### Setting the volume per atom of Cu2PbO2 (C2/c) by variation of biaxial strain in the (010) plane

Target for this series: a volume per atom of 14.86 Å³ for Cu2PbO2 (C2/c), within 0.01 Å³, by adjusting the biaxial strain in the (010) plane. Calculations are done with r2SCAN in VASP 6.6.1. The accessible settings are limited to -2.25, -1.5, -0.75 and 0 %, and the answer is therefore confined to these values.

A first calculation was made at 0 %. It gave 15.07 Å³. It is known that stretching a crystal usually gives it more volume. As the present value is too high, the search moved to -1.5 %, which gave 14.94 Å³.

According to a linear estimate based on the last two runs, the target lies at about -2.42 %. The nearest possible setting is -2.25 %, and it gave 14.86 Å³. This result falls within the accepted tolerance around the target of 14.86 Å³. No further setting was tested.